The aim is to find the pressure at which the volume per atom of Zn2Cu4GeSnSe8 (C2) reaches 21.852 Å³, within 0.020 Å³. Calculations with PET-OMAD-S in UPET 0.3.1 are used to answer this. Runs can be performed at 0, 0.5, 1 and 1.5 GPa, and at no settings in between.

The search begins at 0 GPa, with a result of 22.003 Å³. At this point the result is too high. It is known that pressure lowers the volume per atom. This points the search toward 1 GPa, where the value is 21.680 Å³. According to a straight line through the previous two runs, the target lies at about 0.47 GPa. At 0.5 GPa, the setting closest to this, the calculation gives 21.838 Å³. The value is close enough to the target, and the search ends after three runs.